### The density of VSnSe4 (P2/m) as a function of strain along [010] under uniaxial stress

Using rVV10 in the unnamed code, I searched for the strain along [010] under uniaxial stress that brings the density of VSnSe4 (P2/m) to 5.648 g/cm³, within 0.005 g/cm³. Runs can be done at -4.5, -3, -1.5 and 0 % and at no other setting.

The search began at 0 %, with a result of 5.560 g/cm³. At this point the result was too low. It is known that stretching a crystal usually lowers its density, and that told me which side to search on. The next setting was −1.5 %, with a result of 5.580 g/cm³. That moved toward the target without reaching it. I continued to −3 % and got 5.612 g/cm³. Drawing a straight line through the last two results, I expected the target near −4.7 %. The closest setting I could use was −4.5 %, which gave 5.651 g/cm³. Since this lies within the tolerance, no further runs were needed. The search took four runs in total.